Using SevenNet-l3i5+D3(BJ) in SevenNet, we calculate the bulk modulus of 10 crystals of space group I4/mmm one after another until one reaches 31.0 GPa within 5.0 GPa. The following table gives the mean nearest-neighbour distance of each candidate as obtained in earlier calculations.

```
candidate	mean nearest-neighbour distance (Å)
Na2La2Si3O10	1.89
HgCl	2.47
HgBr	2.60
Ba4ZrHf2PbO12	2.26
Cd3Br4F2	2.44
HgF	2.19
Li2MgSb2O7	2.02
Zr2N2O	2.05
Sr4Sb2O	2.82
Cs2SnI4Br2	3.06
```

The choice follows a trend from earlier results for crystals of space group I4/mmm: those with a larger mean nearest-neighbour distance mostly show a lower bulk modulus. A first calculation for HgBr gives 19.7 GPa. This is too low, so we turn to a crystal with a smaller mean nearest-neighbour distance: HgCl, with 2.47 Å, gives 18.1 GPa. For HgCl, the value departs from the target instead of approaching it, so mean nearest-neighbour distance only partly guides the choice. We proceed with further candidates. Since the result is too low, the next candidate has a smaller mean nearest-neighbour distance. For Cd3Br4F2 (2.44 Å), we obtain 29.1 GPa. The result identifies this crystal as the one sought.